The question is at which pressure the lattice parameter a of CdTe (zinc blende) comes to 6.461 Å, within 0.010 Å. It was answered by calculations with r2SCAN using GPAW. Runs are restricted to the settings 0, 1.5, 3 and 4.5 GPa.

At 0 GPa, the first calculation yielded 6.539 Å. The result up to this point was too high. This, together with the fact that pressure usually shortens the lattice parameters, led to 3 GPa being calculated next, and 6.403 Å was obtained. By a linear estimate, the target is reached at about 1.7 GPa. The run at the nearest setting, 1.5 GPa, yielded 6.466 Å. As this falls within the tolerance, no further settings were examined.